Goal: a Fermi velocity of 3.687 ×10⁵ m/s for ZrHf (Cmmm), within 0.008 ×10⁵ m/s, by choice of pressure. The runs are done with PBE in VASP. The calculations can be set up for the following settings and no others: 0, 1.5, 3 and 4.5 GPa.

We start at 0 GPa and obtain 3.537 ×10⁵ m/s. The first result, taken at an end of the range, was too low. This leaves only one direction open. Running with 1.5 GPa gives 3.594 ×10⁵ m/s. The linear estimate from the last two runs is about 3.9 GPa. We use the closest setting, 4.5 GPa, and get 3.689 ×10⁵ m/s. This meets the target of 3.687 ×10⁵ m/s within the tolerance, and the search stops.